To find the thickness of a film with (0001) faces that gives VAlO3 (R-3) a density of states near the Fermi level of 0.63 states/eV per atom (within 0.02 states/eV per atom), I ran VASP 6.6.1 with r2SCAN at several settings. All crystal structures come from an earlier relaxation with PBEsol. The calculations can only be done at 4.5, 9.1, 13.6 and 18.2 Å, so those are the values to pick from.

I began with a run at 18.2 Å. It came out at 0.41 states/eV per atom.
The value from the first run was too low, and that run already used an extreme setting. So the search can only go one way. 13.6 Å comes next and gives 0.48 states/eV per atom.
That went the right way, but not far enough. Next was 9.1 Å, further on. It gave 0.62 states/eV per atom.
This lies within the tolerance of the target. The search took three runs.